The question is which pressure gives Si2GeSn3N8 (Cm) a volume per atom of 10.243 Å³, within 0.020 Å³. It is answered by calculations with LDA, carried out in CP2K 2026.2. Calculations are available only at the following settings: 0, 2.5, 5 and 10 GPa.

The first setting tried is 0 GPa, and the value there is 10.665 Å³. As the result to date is too high, and because pressure lowers the volume per atom, the search moves to 2.5 GPa. This gives 10.548 Å³. A linear estimate based on the last two runs gives about 9.0 GPa. Taking the nearest available setting, 10 GPa, the result is 10.233 Å³. That is close enough to 10.243 Å³, and no further runs are made. In total three runs were needed.